# Matching a wanted product of resistivity and mean free path with one of the crystals with the hcp structure

The task: among 10 crystals with the hcp structure, find one with a product of resistivity and mean free path of 4.69 ×10⁻¹⁶ Ω m², within 0.30 ×10⁻¹⁶ Ω m². Each candidate takes a PBEsol calculation in the unnamed plane-wave code, run one after another. Here is the volume per atom of each candidate, as found in earlier calculations.

```
candidate  volume per atom (Å³)
Ti                         16.7
Tc                         14.0
Li                         20.2
Pt                         15.1
Al                         16.3
La                         34.5
Sc                         23.6
Lu                         27.5
Ba                         57.9
Zr                         22.5
```

For crystals with the hcp structure, earlier results suggest that the product of resistivity and mean free path is mostly larger when the volume per atom is larger. We let this guide the search. The calculation for Ba, the first candidate, gives 26.30 ×10⁻¹⁶ Ω m². That is too high, so the next crystal should have a smaller volume per atom: Tc, with 14.0 Å³. It gives 4.79 ×10⁻¹⁶ Ω m². This crystal meets the target within the tolerance, and the search ends after two runs.